We look for the pressure at which Sr3HfTi2O9 (P4/mmm) has a change in volume per atom of -2.14 %, within 0.30 %, using SevenNet-0 calculations in SevenNet. Calculations are available only at the following settings: 4, 8, 12 and 16 GPa.

The first run, at 12 GPa, gives -6.13 %.

Since the result is too low and one run cannot tell the direction, a second run follows at 4 GPa. It gives -2.29 %. The search is complete, since the result now meets the target of -2.14 % within the tolerance. It used two runs.